Searching films with (11-20) faces that contain selenium for a target ionisation energy

Among 11 films with (11-20) faces that contain selenium, one with an ionisation energy of 5.47 eV (tolerance 0.05 eV) is wanted. Candidates are calculated singly with LDA in GPAW. Structures come from an earlier relaxation with r2SCAN.

Previous calculations provide the band gap of every candidate, as listed below.

```
candidate	crystal structure	film	band gap (eV)
Ca3SeS2(11-20)	P-6m2	6.0 Å	1.670
ZnHgSeS(11-20)	R3m	8.1 Å	1.139
Zn2TeSe(11-20)	P3m1	4.2 Å	2.861
MgCd2Te2Se(11-20)	P3m1	8.9 Å	1.597
Cd2HgTe2Se(11-20)	P3m1	9.0 Å	0.987
BeCdHgSe3(11-20)	P3m1	6.1 Å	1.411
GeSnSeS(11-20)	R3m	8.0 Å	0.857
GeSn2Te2Se(11-20)	P3m1	4.3 Å	0.913
MgBeSe2(11-20)	P3m1	11.6 Å	2.785
MgPbTeSe(11-20)	R3m	6.4 Å	0.690
Mg3HgSe2S2(11-20)	P3m1	10.4 Å	1.675
```

In earlier results for films with (11-20) faces that contain selenium, the ionisation energy is mostly higher where the band gap is larger. The search relies on this within these crystals. The search begins with MgCd2Te2Se(11-20), whose ionisation energy is 5.73 eV. Too high. The next candidate, ZnHgSeS(11-20), has a smaller band gap of 1.139 eV and gives 5.90 eV. For ZnHgSeS(11-20), the result moved the wrong way. The band gap is evidently not the only factor. Since the value is too high, we choose MgPbTeSe(11-20), whose band gap is smaller at 0.690 eV. The result is 4.90 eV. Joining the last two results by a straight line gives a band gap of about 0.946 eV. GeSn2Te2Se(11-20), with 0.913 eV, is nearest among those left and yields 4.81 eV. This runs against the rule of thumb. The result for GeSn2Te2Se(11-20) lies further from the target, so the band gap does not tell the whole story. Since the value is too low, we choose Cd2HgTe2Se(11-20), whose band gap is larger at 0.987 eV. The result is 5.48 eV. The search therefore ends here, with this crystal as the one sought.